# Density as a selection criterion for crystals of space group Fm-3m

This section describes a search among 14 crystals of space group Fm-3m for one whose density equals 7.250 g/cm³, within 0.400 g/cm³. Each candidate is calculated individually with r2SCAN in VASP.

The table below gives the known mean atomic mass of every candidate.

| candidate | mean atomic mass (u) |
|---|---|
| Ba2BiAsO6 | 65.46 |
| Cs2WCl6 | 73.60 |
| Na3TlF6 | 38.73 |
| K2CaMgF6 | 25.66 |
| TiAlBi2O6 | 58.88 |
| Tl3SbBr6 | 121.43 |
| TaCo6W | 89.80 |
| Cs2AuSbCl6 | 79.72 |
| Cs2PbCl6 | 76.19 |
| Ca6Ge2SO | 43.38 |
| ZrGe2SnO6 | 45.12 |
| Hg3Sb | 180.88 |
| Rb2NaInF6 | 42.27 |
| Li6VBr2Cl6 | 31.01 |

Among crystals of space group Fm-3m, a higher mean atomic mass has mostly been found together with a higher density in earlier results, and the search is directed accordingly.

For ZrGe2SnO6, the first crystal considered, the calculation gives 5.593 g/cm³.

As the result is too low, a candidate with a higher mean atomic mass is taken next. For Ba2BiAsO6 (65.46 u), the calculation gives 7.500 g/cm³.

This is the crystal that was sought, and the search concludes here.